**Finding the biaxial strain in the (001) plane that gives TiRu2W (P4/mmm) a chosen mean nearest-neighbour distance**

At which biaxial strain in the (001) plane does the mean nearest-neighbour distance of TiRu2W (P4/mmm) reach 2.618 Å, within 0.002 Å? Calculations with PBEsol in VASP answer this. Calculations are available only at the following settings: -3, -1.5, 0, +1.5 and +3 %.

The first run, at 0 %, gives 2.623 Å. The value so far is too high. Since stretching a crystal usually moves its atoms apart, the next setting should lie on the side this indicates, so we try -1.5 %. It gives 2.615 Å. The search ends without a matching setting. Between -1.5 % and 0 %, which lie next to each other, the result passes through 2.618 Å, but neither of them comes within the tolerance. Of the two, -1.5 % is closer, with 2.615 Å. Interpolating linearly, the target would be reached at about -0.9 %.